**Search among crystals that contain tungsten for a given minimum direct gap**

The question is which of 10 crystals that contain tungsten reaches a minimum direct gap of 1.91 eV to within 0.05 eV. Candidates are calculated one after another with GLLB-SC in GPAW. Structural relaxation preceded these calculations and was done with PBE+D3(BJ).

For each candidate the mean atomic mass is known in advance. The table gives these values.

| candidate | structure | mean atomic mass (u) |
|---|---|---|
| WSeS | P-6m2 | 98 |
| W4TeS7 | Cm | 91 |
| W3TeS5 | Cm | 93 |
| W4TeSe7 | P3m1 | 118 |
| WMoSeS3 | Cm | 76 |
| W3MoSe6S2 | P3m1 | 99 |
| W2Se3S | P2/m | 106 |
| W2SeS3 | Pmc2_1 | 90 |
| WS2 | R3m | 83 |
| WMoTe2S2 | P3m1 | 100 |

The choice is guided by earlier results for crystals that contain tungsten: in most of them, a higher mean atomic mass is accompanied by a smaller minimum direct gap.

The search starts with WMoTe2S2, which gives 1.52 eV. This is too low, so a crystal with a lower mean atomic mass is taken next: W4TeS7, with 91 u. It gives 1.90 eV. This is the crystal that was sought, and the search ends.